For Si9Ge3N16 (P1), the question is which biaxial strain in the (100) plane gives a band gap of 4.68 eV within 0.02 eV. Each run is an r2SCAN calculation in the unnamed plane-wave code. The entries for this crystal cover -1.5, -1, -0.5 and 0 % and no other settings.

At 0 %, the starting point, the result is 4.56 eV. A value below the target at the end of the range leaves only one direction open. The run with -0.5 % comes next and gives 4.67 eV. The result lies within the tolerance, and the search stops here.